Sequential PBEsol calculations in GPAW 26.7.0 are used to identify, among 11 crystals of space group P4/nmm, a crystal with a product of resistivity and mean free path of 63.42 ×10⁻¹⁶ Ω m² within 1.00 ×10⁻¹⁶ Ω m². For each candidate, the volume per atom is available from earlier calculations and is given in the table below.

```
candidate  volume per atom (Å³)
WMo                       15.51
ZrAg                      19.32
NaMgGe                    23.34
AgMo                      16.17
TaSiSb                    17.88
NaAlGe                    21.17
TiAg                      16.60
NaZnGe                    19.89
TiCu                      13.87
TaSiP                     14.88
TaMo                      16.39
```

Candidates are ordered using a trend found earlier for crystals of space group P4/nmm, in which a larger volume per atom mostly goes with a larger product of resistivity and mean free path. The search starts with TiAg: 13.10 ×10⁻¹⁶ Ω m². The value falls short of the target. NaAlGe, whose volume per atom is larger at 21.17 Å³, is calculated next. It gives 63.12 ×10⁻¹⁶ Ω m². With this result, the crystal matching the target of 63.42 ×10⁻¹⁶ Ω m² is found.